Which biaxial strain in the (110) plane gives CsCaCl3 (cubic perovskite) the right volume per atom

At which biaxial strain in the (110) plane does CsCaCl3 (cubic perovskite) reach a volume per atom of 29.8 Å³, within 0.1 Å³? We answer that by running PET-MAD-S 1.6+D3(BJ) calculations in UPET. The runs are limited to -3, -1.5, 0, +1.5 and +3 %, with nothing in between.

Our first run is at 0 %, and it comes out at 31.0 Å³. So far the result is too high. The physics helps here: stretching a crystal usually gives it more volume. Following that, we pick −3 %, which comes out at 29.8 Å³. So we're within the tolerance, and that ends the search.